Our task is to find, among 11 crystals of space group Imm2, a crystal with a mean nearest-neighbour distance of 2.7079 Å, within 0.0200 Å. Each candidate is calculated in turn with PET-OMat-S, using UPET.

For each candidate the mean atomic mass is already known, as the following table shows.

| candidate | mean atomic mass (u) |
|---|---|
| GeSb2Te2S2 | 90.8 |
| Ga5AsP3N | 53.0 |
| Cd5Se4S | 91.0 |
| GaIn4Bi2P3 | 104.0 |
| CoNiPdSi6 | 43.6 |
| NaCdAu2Ge2 | 112.4 |
| TaMoN2 | 76.2 |
| MgZn2Se3 | 65.3 |
| KLaAs | 84.3 |
| Nb3CrN4 | 48.3 |
| Al4InSb5 | 83.2 |

Since earlier results for crystals of space group Imm2 mostly pair a higher mean atomic mass with a larger mean nearest-neighbour distance, we can use the mean atomic mass to steer the search among these candidates.

The search opens with Ga5AsP3N, whose calculated mean nearest-neighbour distance is 2.2964 Å. To raise the result, a candidate with a higher mean atomic mass is selected: KLaAs (84.3 u), giving 3.1287 Å. A straight line through the last two results puts the target at a mean atomic mass of about 68.5 u. Of the crystals left, MgZn2Se3 comes nearest, with 65.3 u, and it gives 2.5000 Å. The straight line through the two most recent results reaches the target at a mean atomic mass of about 71.6 u. Choosing the nearest remaining crystal, TaMoN2 with 76.2 u, we find 2.2062 Å. Contrary to the rule of thumb, TaMoN2 took us further from the target, which shows that the mean atomic mass does not decide everything. The search goes on. Since the value is too low, the search turns to a higher mean atomic mass, choosing Al4InSb5 (83.2 u). It gives 2.7112 Å. Since this is within the tolerance of the target, this crystal is the one we were looking for.